Here we look for a crystal among 11 crystals of two elements with a minimum direct gap of 3.3 eV, within 0.2 eV, calculating the minimum direct gap with PBEsol+D3(BJ) in Quantum ESPRESSO candidate by candidate. The structures used here come from an earlier relaxation with PBE.

To guide the choice, the mean atomic mass is known for all candidates:

| candidate | mean atomic mass (u) |
|---|---|
| MgS (P6_3mc) | 28 |
| Al2O3 (R-3c) | 20 |
| ZnS (R3m) | 49 |
| ZnS (NiAs type) | 49 |
| Ge3N4 (P6_3/m) | 39 |
| BaBr2 (Pnma) | 99 |
| Cu2O (Pn-3m) | 48 |
| SiO2 (P3_221) | 20 |
| SiO2 (P3_121) | 20 |
| SiC (zinc blende) | 20 |
| ZnS (P6_3mc) | 49 |

Earlier results for crystals of two elements show that those with a higher mean atomic mass mostly have a smaller minimum direct gap, which helps guide the choice.

1. The first crystal calculated is SiO2 (P3_221). Its minimum direct gap is 5.8 eV.
2. Too high. Moving to a higher mean atomic mass, the next choice is ZnS (R3m) (49 u), which yields 1.9 eV.
3. The last two results, joined by a straight line, suggest a mean atomic mass of about 39 u. Next is therefore Ge3N4, at 39 u, the nearest remaining candidate, giving 1.8 eV.
4. With Ge3N4, the result went the wrong way. The mean atomic mass alone does not decide the outcome, and the search carries on. Since the result is below the target, a crystal with a lower mean atomic mass comes next. MgS, at 28 u, gives 3.2 eV.

That is close enough to 3.3 eV, which makes this the crystal the search was after.